The task is to find, among 9 crystals that contain aluminium, a crystal whose mean nearest-neighbour distance is 1.9436 Å, within 0.0300 Å. Each candidate is calculated in turn with r2SCAN as implemented in VASP.

The table below lists the known mean atomic mass of every candidate.

```
candidate            mean atomic mass (u)
AlIn7Sb2N6 (Pm)                      72.4
Nb15Al (Pm-3m)                       88.8
NbAlO4 (I-4m2)                       30.6
YAlN2 (P3m1)                         36.0
Al2Ga4As3N3 (P3m1)                   50.0
Al2GaInN4 (Pm)                       36.8
NaAl2Ag3B2S8 (C2)                    42.4
ScAl2InAs4 (P4/mmm)                  64.2
AlInCdO4 (R3m)                       45.5
```

Earlier results for crystals that contain aluminium show a tendency for the mean nearest-neighbour distance to be larger when the mean atomic mass is higher. This is used to guide the selection.

For Nb15Al, the first candidate, the mean nearest-neighbour distance comes out as 2.8400 Å.

The result lies above the target. Moving to a lower mean atomic mass, we calculate YAlN2 (mean atomic mass 36.0 u) and find 1.9782 Å.

With the result above the target, we continue with NbAlO4, whose mean atomic mass is lower at 30.6 u. It gives 1.9242 Å.

This value agrees with the target of 1.9436 Å within the tolerance, so this crystal is the one looked for.